### Looking for a crystal with a chosen band gap among crystals that contain arsenic

The question here was which of the 15 crystals that contain arsenic reaches a band gap of 0.33 eV to within 0.08 eV. I used MS2 in GPAW and calculated the candidates one after the other. The atomic positions and cell shapes come from a relaxation that I had done before with PBE.

Before calculating anything, I listed the known mean atomic mass of every candidate.

```
candidate,mean atomic mass (u)
AlGaInAs3 (Imm2),72.72
GaInBiAs (Pmm2),117.11
Al4Sb2AsP (Pm),57.17
AlCuAsBr (I2_12_12_1),61.34
RbLaAl2As2 (Pm),71.36
CsLaAl2As2 (Pm),79.27
GaIn2As3 (P6_3mc),87.35
Zn2As3I (C2/c),80.40
Ga3SbAsP (P3m1),72.80
Al2AsP (R3m),39.96
Al2InAs2P (Imm2),58.27
In2AsP (C2),83.88
HgSnAsN (P3m1),102.06
CsTlAs2F12 (P-1),44.69
PbSbAsO6 (P312),55.54
```

For crystals that contain arsenic, earlier results suggest that the band gap is mostly smaller when the mean atomic mass is higher. I used this rule to pick candidates. I started with Al2AsP, which gave 1.77 eV. Since the result was above the target, I moved to a higher mean atomic mass and tried AlCuAsBr (61.34 u), which gave 1.29 eV. The straight line through the two most recent results meets the target at a mean atomic mass of about 104.10 u. The nearest candidate still left was HgSnAsN (102.06 u), which gave 0.00 eV. A straight line through the last two results puts the target at a mean atomic mass of about 91.64 u. Of the candidates left, GaIn2As3 (87.35 u) comes nearest, and it gave 0.00 eV. This was too low, so I chose a crystal with a lower mean atomic mass next: In2AsP, whose mean atomic mass is 83.88 u. It gave 0.28 eV. This crystal matches the target of 0.33 eV within the tolerance, which ended my search.